Sought among 9 crystals of space group P4/mmm: a mean nearest-neighbour distance of 2.8858 Å, within 0.0300 Å. Candidates are calculated one at a time with LDA in SIESTA 5.4.2. Mean atomic mass, already known, for each candidate:

```
candidate  mean atomic mass (u)
Mn2InAu                     105
HfTaC2                       96
PdIr                        149
NaBiS2                       74
ZrNbO4                       41
NaBiTe2                     122
NbRhIr2                     145
WMoSi4                       65
ReWO6                        58
```

For crystals of space group P4/mmm, earlier results link a higher mean atomic mass mostly to a larger mean nearest-neighbour distance. The choice of candidates follows this.

First candidate: ZrNbO4, 2.1463 Å. Since the result falls short, the next pick has a higher mean atomic mass: Mn2InAu at 105 u, yielding 2.6984 Å. A straight line through the last two results gives a mean atomic mass of about 127 u. The nearest candidate left, NaBiTe2 with 122 u, gives 3.0755 Å. After three runs, the search stops without a result. Its rule and the values found so far call for a mean atomic mass between 105 u and 122 u, and no candidate left to try lies in that range. The closest value, 2.6984 Å, belongs to Mn2InAu.